Choosing the biaxial strain in the (001) plane for a target volume per atom in V6CN5 (P2/m)

This section looks for the biaxial strain in the (001) plane that brings the volume per atom of V6CN5 (P2/m) to 8.511 Å³ within 0.020 Å³. Each run is a GFN1-xTB calculation in tblite 0.8.0. The settings we are able to run are -1, 0, +1 and +2 %, and no others.

We start at 0 % and get 8.379 Å³. The result so far is too low. Since stretching a crystal usually gives it more volume, the next run uses +1 %, which gives 8.468 Å³.

The last step went the right way but not far enough, so we go further, to +2 %. That gives 8.566 Å³. Here the search runs out of settings. 8.511 Å³ lies between what +1 % and +2 % give, but both results are outside the tolerance. The nearer one comes from +1 %, with 8.468 Å³. A straight line between the two results suggests about +1.4 % as the setting that would reach the target.